To identify a crystal with a mean nearest-neighbour distance of 2.607 Å (tolerance 0.030 Å) among 13 crystals that contain arsenic, PBE calculations were run in GPAW for one candidate at a time. The following table gives the mean atomic mass of each candidate, which was available beforehand.

```
candidate      structure  mean atomic mass (u)
B8Bi3SbAs4         I-4m2                  70.9
AlGa2BAs4             Pm                  59.6
CeAg2As2           P-3m1                 101.1
CsCd4As3          P4/mmm                 100.9
Al6Sb3As2P          Pmm2                  59.0
TiAlAs              Fdd2                  49.9
Cs2CuAsBr6         Fm-3m                  88.4
Ga3AlAs4           P-43m                  67.0
GaInSbAs              Cm                  95.3
NbVAsP              Imm2                  62.4
Al2Ga2InSbAs4         Cm                  73.0
Al2Ga2Sb3As          R3m                  79.2
As2O3              P-3m1                  39.6
```

The choice was guided by earlier results for crystals that contain arsenic, in which a higher mean atomic mass mostly went with a larger mean nearest-neighbour distance.

The first candidate was CsCd4As3, for which the mean nearest-neighbour distance came out as 2.905 Å.

The value was above the target. A crystal with a lower mean atomic mass, Al2Ga2Sb3As at 79.2 u, was calculated next and yielded 2.615 Å.

This value agreed with the target of 2.607 Å within the tolerance, and the crystal was taken as the one sought.